Which of 9 crystals that contain titanium has a density of 8.982 g/cm³, within 0.200 g/cm³? The density is calculated with LDA in SIESTA, one candidate at a time.

Known mean atomic mass of the candidates:

```
candidate,structure,mean atomic mass (u)
ZrTiPb2O6,P4/mmm,64.95
TiO,C2/m,31.93
TiTaAl6,C2/m,48.84
Ti2MoN3,Immm,38.95
MgTiO3,P4mm,24.03
Zr3TiO8,I-42m,37.46
ZrTiWC,P-6m2,83.74
TiSeS,R3m,52.97
TiPtSe2S2,P2/m,77.50
```

The choice is guided by earlier results for crystals that contain titanium: a higher mean atomic mass usually comes with a higher density. For TiSeS, the first candidate, the density is 4.528 g/cm³. The result lies below the target, so ZrTiWC is tried next, as its mean atomic mass is higher (83.74 u). It gives 9.745 g/cm³. Drawing a straight line through the two most recent results points to a mean atomic mass of roughly 79.24 u. Among the candidates left, TiPtSe2S2 lies closest, at 77.50 u, and its calculation returned 6.645 g/cm³. No crystal met the search. The wanted mean atomic mass, inferred from the results and the rule guiding the search, lies between 77.50 u and 83.74 u. No remaining candidate has a value in that range. The result nearest to it was ZrTiWC's, 9.745 g/cm³.